## Biaxial strain in its plane needed for a given film height in VBrO (single layer)

At what biaxial strain in its plane is the film height of VBrO (single layer) equal to 5.527 Å, within 0.009 Å? r2SCAN calculations in VASP 6.6.1 give the answer. The search is limited to -0.75, 0, +0.75 and +1.5 %, as runs at other settings are not possible.

First run: 0 %, result 5.500 Å. Too low. One point gives no direction, so the next run is at +0.75 %, with 5.462 Å. A straight line through the last two runs reaches the target at about -0.53 %. The nearest available setting is -0.75 %, which gives 5.546 Å. No setting meets the target. -0.75 % and 0 % are neighbours, and the target lies between their results, but neither is within the tolerance. The closest is -0.75 %, with 5.546 Å. A straight line between the two results reaches 5.527 Å at about -0.44 %.